# Finding the pressure that gives InFeCo2 (Heusler) a chosen Fermi velocity

At which pressure does the Fermi velocity of InFeCo2 (Heusler) reach 5.33 ×10⁵ m/s, within 0.04 ×10⁵ m/s? Calculations with PBE in GPAW answer this. Runs are possible only at 0, 3, 6 and 9 GPa.

The search begins at 0 GPa, which gives 5.09 ×10⁵ m/s. The first run used an end setting. Its result is too low. So the remaining candidates all lie on one side. The run at 6 GPa comes next. It yields 5.60 ×10⁵ m/s. The linear estimate from the last two runs is about 2.8 GPa. The next run uses the nearest available setting, 3 GPa, and gives 5.35 ×10⁵ m/s. This meets the target of 5.33 ×10⁵ m/s. The search took three runs.